Searching crystals of space group P-6m2 that contain oxygen for a target bulk modulus

The task is to find, among 14 crystals of space group P-6m2 that contain oxygen, a crystal with a bulk modulus of 146 GPa, to within 4 GPa. Each candidate is calculated separately with MACE-MPA-0 in MACE. Earlier calculations give the mean nearest-neighbour distance for every candidate. These values are collected in the following table.

| candidate | mean nearest-neighbour distance (Å) |
|---|---|
| Lu2GaInO6 | 2.069 |
| CaZnO2 | 2.180 |
| CuAgBi2O4 | 2.068 |
| MnAlIn2O6 | 1.982 |
| Y2MnCoO6 | 2.002 |
| AlGaIn2O6 | 1.982 |
| Na2SrSnO4 | 2.191 |
| Sc2AgAuO4 | 2.100 |
| Al2InCuO4 | 1.964 |
| LuGaIn2O6 | 2.085 |
| YSc2BiO6 | 2.131 |
| In2CdGeO6 | 2.015 |
| Cs6CuAgO2 | 3.078 |
| LiInO2 | 2.117 |

For crystals of space group P-6m2 that contain oxygen, earlier results link a larger mean nearest-neighbour distance to a lower bulk modulus in most cases. The choice of candidates follows this rule.

First we calculate In2CdGeO6: the bulk modulus is 81 GPa.

We need a higher value and therefore a smaller mean nearest-neighbour distance. The next candidate, Al2InCuO4 (1.964 Å), yields 144 GPa.

With this result the target of 146 GPa is met, and the search among the crystals is complete.